The target is a maximum gap near the Fermi level of 5.310 eV for SrO2 (Cmcm), with a tolerance of 0.009 eV, and the setting to be varied is the share of Sr replaced by Ba. The calculations are done with HISS in the unnamed plane-wave code. The calculations are possible at the settings 0, 6.25, 12.5 and 25 % and at no others.

The search begins at 0 %, where the result is 5.396 eV. The search began at one of the two extreme settings, and the value obtained there was too high. This leaves only the settings on a single side as options, and 6.25 % was run next. It gave 5.369 eV. Drawing a straight line through the last two runs places the target near 19.9 %. The closest setting that can be used is 25 %, and there the result is 5.220 eV. By a linear estimate from the two most recent runs, the target lies at about 13.7 %. The calculation at the nearest available setting, 12.5 %, gives 5.314 eV. The value now agrees with the target of 5.310 eV within the tolerance, and the search is complete after four runs.